### Screening crystals that contain germanium by minimum direct gap

The question is which of 10 crystals that contain germanium has a minimum direct gap of 0.68 eV, within 0.10 eV. We calculate the minimum direct gap one candidate at a time with HSE03 in VASP. Before these calculations, the structures were relaxed with a different method, PBE. Here is the known mean atomic mass for every candidate.

| candidate | structure | mean atomic mass (u) |
|---|---|---|
| SiGe5 | Imm2 | 65 |
| Ge2N2O | Cmc2_1 | 38 |
| Si5Ge7 | P3m1 | 54 |
| HfGeO4 | Cmmm | 53 |
| Sc2GeTe4 | I-4m2 | 96 |
| SiGe | Pmm2 | 50 |
| Si2GeSnO8 | Cmmm | 31 |
| GePb3S4 | P4/mmm | 103 |
| La3Ge2N3O4 | Immm | 56 |
| Sr6SiGeO2 | Pmma | 66 |

Earlier work on crystals that contain germanium gives a useful rule of thumb: higher mean atomic mass, mostly smaller minimum direct gap. That is what steers the next pick.

First up is Si5Ge7, with a minimum direct gap of 1.06 eV. Too high. Next is SiGe5, whose mean atomic mass is higher at 65 u, and it gives 0.74 eV. This is the crystal we were looking for, so the search stops after two runs.